Adjustment of share of In replaced by Al to reach a set volume per atom for In2O3 (R-3c)

Calculations with RPBE in GPAW were used to find at which share of In replaced by Al the volume per atom of In2O3 (R-3c) came to 12.1 Å³, within 0.2 Å³. Only the settings 0, 25, 50, 75 and 100 % were open to calculation.

The search began at 100 %, where the calculation gave 9.0 Å³. The value from the first run was too low, and that run had already used a setting at the limit of the range. This left settings on one side only. The run with 75 % gave 10.0 Å³.

A straight line through the last two runs reached the target at about 23 %. The nearest available setting, 25 %, gave 12.2 Å³. The target was reached at 25 %, where the result was 12.2 Å³. In total, three runs were made.

The table below gives every run described above, in the order of execution.

```
share replaced (%)	volume per atom (Å³)
100	9.0
75	10.0
25	12.2
```